Search for a target substitution energy among cadmium-doped crystals

The aim is to find, among 13 cadmium-doped crystals, one with a substitution energy of 1.208 eV to within 0.100 eV. Candidates are calculated one after another using PBE in VASP 6.6.1. Known from earlier calculations, the distance to the site's neighbours of the candidates is as follows.

| candidate | crystal structure | defect | mean distance to neighbours (Å) |
|---|---|---|---|
| Zn2Hg2SeS3 | P3m1 | Cd-doped, cell of 48 atoms | 2.621 |
| Li2NbCo3O8 | R-3m | Cd-doped, cell of 28 atoms | 2.268 |
| Al7As6P | Imm2 | Cd-doped, cell of 28 atoms | 2.600 |
| ScGaIn2O6 | R3 | Cd-doped, cell of 40 atoms | 2.277 |
| Ag2BrCl | Imma | Cd-doped, cell of 32 atoms | 2.753 |
| AlIn5Sb6 | Cm | Cd-doped, cell of 24 atoms | 2.831 |
| Al3Ga3PN5 | P3m1 | Cd-doped, cell of 36 atoms | 2.238 |
| Na3WN3 | Cc | Cd-doped, cell of 28 atoms | 2.359 |
| AlFe3 | Fm-3m | Cd-doped, cell of 32 atoms | 2.578 |
| GaInO3 | P6_3/mmc | Cd-doped, cell of 30 atoms | 2.189 |
| AlFeBi2O6 | R3 | Cd-doped, cell of 30 atoms | 2.394 |
| InGaZnO4 | R3m | Cd-doped, cell of 49 atoms | 2.203 |
| Al2InP3 | Cmc2_1 | Cd-doped, cell of 36 atoms | 2.579 |

Guided by earlier results for cadmium-doped crystals, in which a larger distance to the site's neighbours mostly came with a lower substitution energy, the search picks its candidates accordingly.

First in line is Cd-doped Zn2Hg2SeS3. Its calculated substitution energy is 0.059 eV. Since the result falls short of the target, the next candidate is Cd-doped AlFeBi2O6, with a smaller distance to the site's neighbours of 2.394 Å. Its result is 1.113 eV. The result matches the target of 1.208 eV within the tolerance, so this is the crystal that was looked for.